# Volume per atom across crystals of space group P-4m2 that contain sulfur: progress toward a match

Our aim was to identify, among 12 crystals of space group P-4m2 that contain sulfur, a crystal with a volume per atom of 27.8 Å³ to within 0.5 Å³. Each candidate's volume per atom was calculated in turn with PBEsol in VASP 6.6.1.

For each candidate we already had the mean atomic mass, as shown in the following table.

| candidate | mean atomic mass (u) |
|---|---|
| Ba3Sr3Sn2S2 | 97.6 |
| Zn6SeS5 | 52.6 |
| Ga3CuP2S2 | 49.8 |
| Y2Ti2S3O3 | 41.8 |
| ZrHf3S8 | 73.6 |
| Zr2SiGeS2 | 57.9 |
| LuTaS4 | 80.7 |
| Mg3HgS4 | 50.2 |
| MoSnS4 | 57.1 |
| Y2Cr2S3O3 | 42.6 |
| BeSnS2 | 48.0 |
| CdZnS2 | 60.5 |

For crystals of space group P-4m2 that contain sulfur, previous results indicate that the volume per atom tends to be larger where the mean atomic mass is higher, and the choice of the next candidate followed this trend.

1. A first calculation, for Ga3CuP2S2, yielded a volume per atom of 19.2 Å³.
2. This is too low, so we turned next to a crystal with a higher mean atomic mass, namely LuTaS4, whose mean atomic mass is 80.7 u. It gave 19.8 Å³.
3. Since the value lay below the target, the next candidate was Ba3Sr3Sn2S2, which has a higher mean atomic mass of 97.6 u, and its calculation returned 38.4 Å³.

No crystal matching the target of 27.8 Å³ was found. According to the rule that steered the search and the values computed so far, the wanted crystal would have a mean atomic mass somewhere between 80.7 u and 97.6 u, and the untried candidates all lie outside this window. The result closest to it was LuTaS4's, at 19.8 Å³, after three runs in all.